## Which of the crystals that contain iron has the wanted formation energy

The target is a formation energy of -0.420 eV/atom, within 0.030 eV/atom. The candidates are 12 crystals that contain iron. They are calculated one after the other with BEEF-vdW in VASP. Earlier calculations give the mean nearest-neighbour distance for each candidate. The values are listed below.

| candidate | mean nearest-neighbour distance (Å) |
|---|---|
| GaFeCo2 (Heusler) | 2.4826 |
| Fe2CoGe (F-43m) | 2.4798 |
| FeSn (CsCl type) | 2.7172 |
| InFeCo2 (Heusler) | 2.5990 |
| FeCoPtMo (P4/nmm) | 2.6402 |
| AlFe2Sn (Heusler) | 2.5985 |
| ZnFeCo2 (Heusler) | 2.4796 |
| Fe2CoPb (F-43m) | 2.6619 |
| Fe2CoSn (F-43m) | 2.6011 |
| FeNiP (P-62m) | 2.2426 |
| Ga4FeIr3 (Im-3m) | 2.6229 |
| FeCo2Pb (Heusler) | 2.6634 |

Among crystals that contain iron, those with a larger mean nearest-neighbour distance mostly have a higher formation energy. We use this trend to choose the next candidate.

Fe2CoGe is calculated first and gives -0.148 eV/atom.

Above target. We move to a smaller mean nearest-neighbour distance and calculate FeNiP, at 2.2426 Å. This gives -0.441 eV/atom.

Its result meets the target of -0.420 eV/atom. This crystal is the answer.